For CdTe (zinc blende), the task is to find the share of Cd replaced by Hg at which the density comes to 8.165 g/cm³, give or take 0.100 g/cm³. The runs were done with LDA in Quantum ESPRESSO 7.5. Keep in mind that we can only run the calculations at 0, 25, 50, 75 and 100 %, so the answer has to be one of those settings.

The first run, at 25 %, gives 6.574 g/cm³. Since the result falls short and one run says nothing about the direction, the next step is simply a test at 50 %. That gives 7.085 g/cm³. Still not there, although the change went the right way. The next setting is 100 %, further on, and it gives 8.109 g/cm³. That is within the tolerance, so the search stops here.